Calculations with SevenNet-l3i5, carried out in SevenNet for one candidate after another, are used to find which of 10 crystals of space group I4mm has a density of 5.71 g/cm³ within 0.20 g/cm³. The following table gives the mean atomic mass, known already, for all candidates.

| candidate | mean atomic mass (u) |
|---|---|
| HfTa2Nb2N5 | 79.6 |
| NaLaTiO4 | 39.1 |
| Fe4Ni3 | 57.1 |
| HfSnPb2O6 | 80.8 |
| TiSnPb2O6 | 67.7 |
| BaCaTiO4 | 41.3 |
| ZrSnPb2O6 | 72.0 |
| ZnSn2PbO4 | 71.7 |
| La3LuCl4O4 | 66.5 |
| BaCuSnS4 | 64.0 |

For crystals of space group I4mm, earlier results link a higher mean atomic mass to a higher density in most cases. The choice of the next candidate follows this rule. Calculated first, ZnSn2PbO4 has a density of 6.40 g/cm³. The result lies above the target. The next candidate therefore has a lower mean atomic mass, namely La3LuCl4O4 at 66.5 u, and gives 5.76 g/cm³. The crystal sought is therefore this one, found within the tolerance of the target after two runs.